The density of SiGe (Pmma) as a function of biaxial strain in the (100) plane: locating a target value

Using LDA in CP2K, we search for the biaxial strain in the (100) plane at which the density of SiGe (Pmma) equals 4.08 g/cm³, give or take 0.01 g/cm³. Calculations are available only at -3, -2, -1 and 0 %, so the answer has to be one of these settings.

At 0 %, the starting point, the result is 4.06 g/cm³. Because stretching a crystal usually lowers its density and the current value is too low, the search moves to −2 %. The result there is 4.18 g/cm³. The target is bracketed by −2 % and 0 %, so we run at −1 % next and find 4.12 g/cm³. No available setting meets the tolerance. The neighbouring settings −1 % and 0 % bracket 4.08 g/cm³, yet both miss it. 0 % comes closest, with 4.06 g/cm³, and linear interpolation puts the target at roughly −0.3 %.